The task is to find the biaxial strain in the (100) plane at which GaInSbP (Pmm2) has an in-plane stress of -2.706 GPa, to within 0.300 GPa. The in-plane stress is calculated with vdW-DF-cx in SIESTA 5.4.2. Runs are possible at -2.4, -1.2, +1.2 and +2.4 % and at no other setting.

At +1.2 %, the first calculation gives 1.352 GPa. It is known that more stretching needs more tensile stress. Since the value so far is too high, this points the search toward -2.4 %, and that setting gives -2.779 GPa. Since this value lies within the tolerance, no further run is needed. Interpolated between the runs, the value would equal -2.706 GPa at about -2.34 %.